The question was which of these 16 crystals of three elements reaches a band gap of 4.77 eV, give or take 0.10 eV. I worked through them one by one with PBE0 in VASP. The atomic positions and cells were taken from a prior PBE relaxation.

I already had the mean atomic mass for all of them:

```
candidate  structure  mean atomic mass (u)
Cd4TeSe3       P-43m                   102
ZrSiO4          Cmmm                    31
Hg3SeS2         P3m1                   124
Cd4Se3S        P-43m                    90
Nb3Al3N8          Pm                    34
MgZn5S6         P3m1                    45
Al5InN6          R32                    28
GaAlN2          P3m1                    31
YHF2          P4/mmm                    32
ZnTl2I4         P2_1                   140
Ag2SnCl6      P4/mnc                    61
LuNbO4         P-4m2                    55
InAlN2           R3m                    42
TiC2O6          C222                    19
LiCoO2          R-3m                    24
YSc2N3        I4/mmm                    37
```

The choice was guided by earlier results on crystals of three elements: those with a higher mean atomic mass mostly have a smaller band gap.

1. For TiC2O6, my first calculation, I got 5.00 eV.
2. Too high. Next I took LiCoO2, whose mean atomic mass is higher (24 u), and got 4.85 eV.

LiCoO2 meets the target with 4.85 eV. It took two runs.